Searching crystals of space group C2/m for a given band gap

Which of 8 crystals of space group C2/m has a band gap of 0.97 eV, to within 0.10 eV? We calculate the band gap for one candidate at a time, using LAK in VASP. Before these calculations, the structures were relaxed with PBEsol, a different method.

We begin with the mean atomic mass, already known for each candidate and collected in the table.

```
candidate   mean atomic mass (u)
Ga4GeO8                       37
Sc2Si2O7                      23
WN                            99
Ti2TaNbO8                     41
MnCdSe2                       81
Zn2Al3                        42
Ni2Cu3                        62
ScGa2In3N6                    51
```

For crystals of space group C2/m, earlier results indicate that mean atomic mass and band gap mostly run against each other. A higher mean atomic mass tends to mean a smaller value of band gap, and we let this steer the search.

Beginning with Ga4GeO8, we find 3.23 eV. We are above the target and therefore move to a higher mean atomic mass. For Ni2Cu3, at 62 u, we find 0.00 eV. A straight line through the last two results puts the target at a mean atomic mass of about 54 u. Of the candidates left, ScGa2In3N6 comes nearest with 51 u, and it gives 1.87 eV. We now check whether any candidate remains worth computing. The results collected so far, interpreted through the rule that guided the search, indicate that the wanted crystal has a mean atomic mass between 51 u and 62 u. Among the untried candidates there is none with a mean atomic mass in that range, so the search for 0.97 eV ends here after three runs. The closest value we reached was 1.87 eV, belonging to ScGa2In3N6.